### Target ionisation energy within a set of single layers

This report tracks a search among 14 single layers for an ionisation energy of 7.168 eV within 0.100 eV, using HSE06+D3(BJ) in VASP 6.6.1, one candidate per run. All calculations use structures relaxed with PBE. For each candidate, the band gap from earlier calculations is listed below.

| candidate | band gap (eV) |
|---|---|
| Sb2Te3 | 1.153 |
| Ga2TeSe | 2.168 |
| CdGeCl6 | 3.916 |
| CdSnCl6 | 4.308 |
| In2Te3 | 1.372 |
| GaS | 3.291 |
| Al2NCl | 3.421 |
| GaGeTe | 1.367 |
| GeSnS4 | 1.833 |
| GeSn2Se6 | 1.024 |
| CdSiCl6 | 5.184 |
| InI3 | 2.765 |
| GeSnO4 | 4.433 |
| GaI3 | 2.304 |

Earlier results show that for single layers the band gap and the ionisation energy mostly rise together: a larger band gap, a higher ionisation energy. The choice follows this rule.

CdSnCl6 comes first and gives 8.984 eV. Too high. We move to a smaller band gap and take InI3 (2.765 eV), which gives 7.130 eV. This is the crystal that was looked for, and the search ends.